I looked for one of 13 crystals of space group C2/m with a Young's modulus of 43.5 GPa within 6.0 GPa, calculating the candidates one by one with SevenNet-l3i5 in SevenNet. The table below gives the volume per atom for each candidate, taken from earlier calculations.

| candidate | volume per atom (Å³) |
|---|---|
| Sr2BiSbO6 | 15.3 |
| Ni2PdPt | 13.5 |
| MoP2 | 14.9 |
| CrCo2Se4 | 17.5 |
| Cd4PbS5 | 22.0 |
| Ca2AgO3 | 14.0 |
| Y3GaCu4O8 | 14.6 |
| LaAl2Cu3O6 | 12.4 |
| Ta2Nb3P5 | 16.3 |
| Ba2Bi2Se3O2 | 27.5 |
| Hf3VO8 | 12.1 |
| Sr2CuAuO4 | 15.7 |
| Sc2Al2InN5 | 10.7 |

I chose candidates with one trend in mind: in earlier results for crystals of space group C2/m, those with a larger volume per atom tend to have a lower Young's modulus. For Sc2Al2InN5, the first candidate, the Young's modulus came out as 249.3 GPa. Since the result is above the target, I picked Ba2Bi2Se3O2, whose volume per atom is larger, at 27.5 Å³. It came out at 40.1 GPa. This crystal fits the target, so no further candidates needed checking.